The task is to find the strain along [010] under uniaxial stress that brings the volume per atom of AlGa3AsP3 (Cm) to 20.46 Å³, within 0.03 Å³. Each run is a PBEsol calculation in Quantum ESPRESSO 7.5. Runs are available only at -3, -1.5, 0, +1.5 and +3 %.

The starting point is 0 %. There the value is 20.80 Å³. At this point the value is too high. A known fact helps here: stretching a crystal usually gives it more volume. It points the search toward -1.5 %. The value for -1.5 % is 20.63 Å³. A straight line through the last two runs reaches the target at about -3.0 %. The nearest available setting is -3 %. It gives 20.46 Å³. So -3 % is the answer: it gives 20.46 Å³. The search used three runs.